Using PBEsol in VASP, we look for the biaxial strain in the (0001) plane at which the mean nearest-neighbour distance of Li2ZrN2 (P-3m1) equals 2.132 Å to within 0.003 Å. Keep in mind that calculations are available only at -1.6, -0.8, 0, +0.8 and +1.6 %, so the answer has to be one of these settings.

At 0 %, the first calculation yields 2.106 Å. So far the result is too low. Recall that stretching a crystal usually moves its atoms apart. Following that, we try +0.8 % next and obtain 2.119 Å. A straight line through the last two runs reaches the target at about +1.60 %. The nearest available setting is +1.6 %, which gives 2.132 Å. This is within the tolerance, so the search stops here.